We look for the biaxial strain in the (100) plane at which Ba3Ti2SnO9 (P4/mmm) has a volume per atom of 13.46 Å³. A result within 0.02 Å³ of this counts as a match. All runs use rigid-ion Morse in LAMMPS 22 Jul 2025. Only the following settings are open to us for calculations: 0, +0.8, +1.6 and +2.4 %. Any answer must come from one of these.

The first run, at 0 %, gives 13.24 Å³. Let us use what we know from physics. The current value is too low, and stretching a crystal usually gives it more volume. That points us toward +0.8 %, and the calculation gives 13.35 Å³.

A linear estimate from the last two runs puts the target at about +1.60 %. The nearest setting we can use is +1.6 %, which gives 13.46 Å³. This is close enough to the target of 13.46 Å³, so the search ends after three runs.